Selecting from crystals of space group P3m1 that contain silver by bulk modulus

Problem: find one of 13 crystals of space group P3m1 that contain silver with a bulk modulus of 141.8 GPa, allowing 4.0 GPa. Calculations use PET-OMat-S in UPET, one candidate at a time. For each candidate, the formation energy from earlier calculations is:

| candidate | formation energy (eV/atom) |
|---|---|
| CuAg2Ru | 0.2750 |
| InNiAgPd | 0.0286 |
| Co2CuAg | 0.2158 |
| InNi3AgBi | 0.0956 |
| NiCuAg | 0.1707 |
| AgRhIr2 | 0.1480 |
| CuAgSnBi | 0.0641 |
| CoCu2Ag | 0.2241 |
| InAgAu4Sn6 | −0.1076 |
| Ag2AuSb | 0.1093 |
| Ga2Cu3Ag | 0.0274 |
| Ag2RhIr | 0.1571 |
| TiCuAg2 | 0.0694 |

For crystals of space group P3m1 that contain silver, earlier results indicate that the bulk modulus is mostly higher where the formation energy is higher. The choice of candidates follows this trend.

A first calculation, for InAgAu4Sn6, yields a bulk modulus of 58.3 GPa. This is too low, so a crystal with a higher formation energy is tried next: InNi3AgBi, whose formation energy is 0.0956 eV/atom. It gives 105.7 GPa. From the last two results, a linear estimate gives a formation energy of roughly 0.2504 eV/atom. Among the candidates left, CuAg2Ru is nearest with 0.2750 eV/atom. The result is 139.3 GPa. This is the required crystal. The search took three runs.